We search for the biaxial strain in the (0001) plane that brings the minimum direct gap of Tl3Br2Cl (P-6m2) to 2.096 eV, with a tolerance of 0.006 eV. Each run uses PBE in GPAW 26.7.0. The choice of settings is limited to -2.4, -1.2, 0, +1.2 and +2.4 %.

At 0 %, the first calculation yields 2.083 eV. Too low, but a single point does not tell the direction. The second run, at -2.4 %, gives 2.143 eV.

The target is bracketed by -2.4 % and 0 %. A run at -1.2 % gives 2.113 eV. The settings -1.2 % and 0 % are neighbours, and the target of 2.096 eV lies between their results. Neither result is within the tolerance. The closest is 0 %, with 2.083 eV. A straight line between the two results reaches the target at about -0.5 %.